We search 9 crystals of space group Cm that contain sulfur for one with a mean nearest-neighbour distance of 2.5792 Å, within 0.0100 Å. Each candidate is calculated separately with LDA in SIESTA.

For all candidates, the mean atomic mass is known in advance:

```
candidate      mean atomic mass (u)
GaIn3S4                       67.80
Hf2SeS3                       88.69
Zn3Cd3Te5S                   100.29
CdPbS2                        95.93
HfNbSn2S8                     63.77
Bi3Sb3Te6SeS2                126.73
Ti2SeS3                       45.15
Cd6Te4SeS                    107.99
Zr2SeS3                       59.60
```

We use a trend from earlier results for crystals of space group Cm that contain sulfur: where the mean atomic mass is higher, the mean nearest-neighbour distance is mostly larger. For Ti2SeS3, the first candidate, the mean nearest-neighbour distance is 2.4148 Å. Below target. GaIn3S4 has a higher mean atomic mass, 67.80 u, and gives 2.4434 Å. The value is below the target. We move to a higher mean atomic mass and try Hf2SeS3 (88.69 u), which gives 2.5270 Å. The linear estimate is a mean atomic mass of about 101.73 u. The closest remaining candidate is Zn3Cd3Te5S, at 100.29 u, which gives 2.5783 Å. This crystal is the one we were looking for.